Control of in-plane stress in TiRh (P4/mmm) by biaxial strain in the (001) plane

For TiRh (P4/mmm), the biaxial strain in the (001) plane is varied until the calculated in-plane stress equals −2.3 GPa within 0.4 GPa. All runs use r2SCAN in VASP. Calculations are available only at the following settings: -2, -1, +1 and +2 %.

A first calculation at +1 % yields 1.7 GPa.

The value so far is too high. Since more stretching needs more tensile stress, the next run uses −1 %, which gives −2.3 GPa. This satisfies the tolerance, and the search is concluded.